## A crystal with a target band gap from a set of crystals of space group P4/nmm

Target: a band gap of 3.1 eV, within 0.2 eV, among 12 crystals of space group P4/nmm. Each candidate is calculated in turn with r2SCAN+D4 in VASP. Earlier calculations provide the volumes per atom below for the candidates.

```
candidate,volume per atom (Å³)
NaHO,10.06
MgAgSb,22.08
LaClO,19.38
NaMgSb,27.05
NaMgP,20.92
KMgSb,31.56
BiClO,18.71
BaClF,23.12
BiBrO,21.13
NaMgAs,22.64
CsCdSb,36.51
LiHO,8.40
```

In crystals of space group P4/nmm, earlier results link a larger volume per atom mostly to a smaller band gap. This trend guides which candidate comes next.

NaMgP comes first and gives 2.4 eV. Since the value falls short of the target, BiClO follows, with a smaller volume per atom (18.71 Å³) and a result of 3.0 eV. This lies within tolerance, so this crystal is the one sought.